Screening crystals of space group P31m by transverse speed of sound

Target: a transverse speed of sound of 2.6 km/s, within 0.1 km/s. The candidates are 12 crystals of space group P31m. Their transverse speed of sound is calculated one by one with PBEsol in VASP. For each candidate, the mean nearest-neighbour distance is known from previous calculations. The table collects these values.

<table>
<tr><th>candidate</th><th>mean nearest-neighbour distance (Å)</th></tr>
<tr><td>Mg6TeSe5</td><td>2.59</td></tr>
<tr><td>Zn3Si2GeC3S3</td><td>2.04</td></tr>
<tr><td>AlIn2Si3C3N3</td><td>1.88</td></tr>
<tr><td>Zn6P3I2Br</td><td>2.38</td></tr>
<tr><td>Mg3Zn2CdSe6</td><td>2.50</td></tr>
<tr><td>Mg3Zn3Te5Se</td><td>2.61</td></tr>
<tr><td>SiSn5C6</td><td>2.05</td></tr>
<tr><td>Al2GaIn3Sb6</td><td>2.70</td></tr>
<tr><td>Zn6TeS5</td><td>2.34</td></tr>
<tr><td>Zn3Be3TeSe3S2</td><td>2.24</td></tr>
<tr><td>Si6SnC5</td><td>1.83</td></tr>
<tr><td>Mg6Te5Se</td><td>2.70</td></tr>
</table>

Among crystals of space group P31m, a larger mean nearest-neighbour distance mostly goes with a lower transverse speed of sound. Earlier results show this. The choice of candidate follows from it.

The opening candidate is Zn6P3I2Br, with a result of 1.8 km/s. The result is too low. Next comes SiSn5C6, with a smaller mean nearest-neighbour distance of 2.05 Å. Its value is 3.9 km/s. A straight line through the last two results puts the target at a mean nearest-neighbour distance of about 2.25 Å. Of the remaining candidates, Zn3Be3TeSe3S2 comes nearest, at 2.24 Å. It gives 2.8 km/s. Drawn straight through the last two results, the line meets the target near 2.27 Å in mean nearest-neighbour distance. Zn6TeS5 comes nearest of the rest, at 2.34 Å. The value is 2.6 km/s. This is the crystal sought. The search is complete.